The question here is which of 15 films that contain indium has an ionisation energy of 6.122 eV, within 0.100 eV. We calculate the ionisation energy one candidate at a time with HSE06@PBE in GPAW 26.7.0. The crystal structures were relaxed beforehand with PBEsol, and these calculations start from those structures.

Earlier calculations give us the band gap of every candidate, as listed here:

```
candidate	crystal structure	film	band gap (eV)
NaInSe2(11-20)	R-3m	7.9 Å	2.6
Al2InP3(11-20)	P3m1	4.0 Å	2.9
Al2GaInS6(010)	Cm	7.4 Å	1.7
LiInSe2(110)	I-42d	6.3 Å	2.7
Y2AlInN4(11-20)	P3m1	3.6 Å	2.4
GaInP2(11-20)	P3m1	4.0 Å	2.6
AlInO3(11-20)	R3c	10.3 Å	3.4
Al2InAs2P(010)	Cm	4.1 Å	2.6
AlGa2In3As3P3(010)	Cm	6.1 Å	1.0
AlInAs2(11-20)	R3m	4.2 Å	2.4
AlGaIn2O6(11-20)	R-3	5.3 Å	3.1
AlGa2InO6(100)	–	13 Å, Al at the surface	3.7
InP(110)	zinc blende	4.2 Å	2.4
InAlSb2(11-20)	P3m1	11.2 Å	1.3
AlGa4InAs6(010)	Cm	12.2 Å	1.4
```

Among films that contain indium, earlier results show that a larger band gap mostly comes with a higher ionisation energy. This guides which candidate we try next.

We start with AlInO3(11-20), and its ionisation energy comes out as 7.847 eV.

Too high. Al2GaInS6(010), whose band gap is 1.7 eV, is smaller in band gap and gives 6.130 eV.

That settles it: this is the crystal we were looking for, found after two runs.